We look for the biaxial strain in the (100) plane at which Al2GaInO6 (Cm) has a band gap of 2.577 eV. A result within 0.020 eV of this counts as a match. All runs use PBE+D3(BJ) in CP2K 2026.2. Before these calculations, the crystal structures had been relaxed with PBEsol. It helps to know from the start that runs are possible only at 0, +1.5, +3 and +4.5 % and at no setting in between.

The search starts at 0 %, where the result is 2.838 eV.

With +3 %, the next run gives 2.586 eV. We chose this setting because the first run, made at one end of the range, gave a value that was too high, which leaves only the settings on one side.

That result lies within the tolerance, and we can stop here. The search took two runs.